**The volume per atom of MgZnO2 (P3m1) as a function of biaxial strain in the (0001) plane**

At what biaxial strain in the (0001) plane does the volume per atom of MgZnO2 (P3m1) reach 12.13 Å³ within 0.01 Å³? Runs with PBE+D3 in Quantum ESPRESSO 7.5 settle this. Calculations are available only at 0, +0.5, +1 and +1.5 %, so the answer must be chosen from these settings.

In the first run, at +1.5 %, the value obtained is 12.22 Å³.

It is known that stretching a crystal usually gives it more volume. The present value is too high, so the search moves to +1 % and obtains 12.17 Å³.

A straight line through the last two runs reaches the target near +0.60 %. The nearest available setting, +0.5 %, gives 12.12 Å³.

The result is within the tolerance, which ends the search after three runs.

All runs discussed so far are collected in the following table in chronological order.

```
strain (%),volume per atom (Å³)
1.5,12.22
1,12.17
0.5,12.12
```